The aim is to find the biaxial strain in the (001) plane at which the in-plane stress of GaIn2Cu3Se6 (P-4m2) comes to -0.8 GPa, within 0.1 GPa, using PBEsol calculations in VASP. The accessible settings are limited to -1, -0.5, +0.5 and +1 %, and no intermediate values can be run.

At +0.5 %, the first run gives 0.3 GPa. So far the result is too high, and more stretching needs more tensile stress. This points to -0.5 % as the next setting, which yields -0.3 GPa. From a linear estimate through the last two runs, the target lies near -1.33 %. The run at -1 %, the closest available, gives -0.7 GPa. Here the result falls within the tolerance, which concludes the search.